**Matching a wanted maximum zone-centre phonon frequency without LO shift within a set of crystals that contain indium**

The question was which of 10 crystals that contain indium had a maximum zone-centre phonon frequency without LO shift of 747.7 cm⁻¹, within 20.0 cm⁻¹. The maximum zone-centre phonon frequency without LO shift was calculated with PBEsol in the unnamed code, one candidate at a time. Earlier calculations had already given the mean nearest-neighbour distance for every candidate. These values are collected below.

| candidate | structure | mean nearest-neighbour distance (Å) |
|---|---|---|
| InSb | Pa-3 | 2.83 |
| In4SbAs2P | R3m | 2.63 |
| In2Ge3O6 | I4/mmm | 2.01 |
| In2BAs3 | Imm2 | 2.27 |
| GaIn2Sb3 | P3m1 | 2.73 |
| CaIn2O4 | spinel | 2.20 |
| Ba2TaInO6 | P4/mmm | 2.17 |
| Y2GaInN4 | R3m | 2.31 |
| Lu3InN4 | C2/m | 2.33 |
| Al5InPN5 | P3m1 | 1.93 |

For crystals that contain indium, earlier work had found that the maximum zone-centre phonon frequency without LO shift tended to be lower when the mean nearest-neighbour distance was larger. This served as a guide in choosing candidates.

For Lu3InN4, the first candidate, the maximum zone-centre phonon frequency without LO shift was 578.4 cm⁻¹. This was too low, so a crystal with a smaller mean nearest-neighbour distance was taken next: Ba2TaInO6, whose mean nearest-neighbour distance was 2.17 Å. It gave 751.2 cm⁻¹. This crystal was therefore the one sought, and the search ended after two runs.